Screening films that contain lithium by ionisation energy

I am looking for a crystal among 12 films that contain lithium whose ionisation energy is 6.15 eV, within 0.10 eV. Each candidate is calculated in turn with LAK in VASP 6.6.1. The structures used here come from earlier relaxations with PBEsol.

For each candidate, the table below lists the band gap from earlier calculations.

| candidate | crystal structure | film | band gap (eV) |
|---|---|---|---|
| Li2ZrF6(10-10) | P-31m | 12.9 Å | 7.490 |
| LiCl(001) | rock salt | 15.4 Å | 6.797 |
| LiI(110) | rock salt | 8.4 Å | 4.256 |
| LiCoO2(11-20) | R-3m | 5.6 Å | 0.608 |
| LiH(110) | rock salt | 18.3 Å | 3.809 |
| LiAlO2(001) | P4_12_12 | 9.4 Å | 4.431 |
| LiInTe2(11-20) | P3m1 | 9.0 Å | 1.657 |
| LiNbO3(001) | C2/c | 19.6 Å | 3.023 |
| LiAg2BrCl2(11-20) | P3m1 | 5.8 Å | 2.641 |
| Li3ICl2(110) | I4/mmm | 13.7 Å | 5.405 |
| LiCuO2(100) | C2/m | 12.5 Å | 0.742 |
| Li4PCl(11-20) | R-3m | 10.5 Å | 1.637 |

Among films that contain lithium, the band gap and the ionisation energy have mostly risen together in earlier results: where the band gap is larger, the ionisation energy is usually higher. The search uses this as a guide.

The calculation for LiH(110), the first candidate, gives 4.69 eV.

The value falls short, so I move to LiCl(001), where the band gap is larger (6.797 eV). It gives 7.54 eV.

A straight line through the last two results puts the target at a band gap of about 5.340 eV. Of those left, Li3ICl2(110) comes nearest (5.405 eV). It gives 6.46 eV.

A linear estimate from the last two results gives a band gap of about 5.005 eV. The closest remaining candidate is LiAlO2(001) (4.431 eV). Its result is 6.68 eV.

LiAlO2(001) does not follow the rule of thumb: its result moved away from the target. So band gap is not the whole story. The search goes on. Since the value is too high, a smaller band gap is needed. LiI(110) has 4.256 eV and gives 6.13 eV.

The search is complete after five runs, since this crystal is the one that was looked for.